We look for the strain along [010] under uniaxial stress that gives ZrHfTi2O8 (Cm) a static permittivity of 17.72, within 0.09, using r2SCAN calculations in the unnamed code. The available runs cover -3, -2, -1 and 0 % and nothing in between.

Starting from -2 %, the calculation gives 18.16. The result lies above the target, and one run cannot tell whether to raise or lower the setting. A second run at -3 % probes this and gives 17.73. The value meets the target of 17.72 within the tolerance. The search is complete after two runs.